Runs with PBEsol in VASP are used to find the biaxial strain in the (10-10) plane at which the volume per atom of LuYAl2O6 (P-3m1) equals 11.264 Å³ within 0.020 Å³. Calculations are available only at the following settings: -2, -1, 0, +1 and +2 %.

We start at 0 % and obtain 11.483 Å³. The value so far is too high. Since stretching a crystal usually gives it more volume, the next run moves to -2 %, which gives 11.261 Å³. That falls within the tolerance, which ends the search. It took two runs in total. Exactly 11.264 Å³ would follow at about -1.97 %, interpolated between the runs.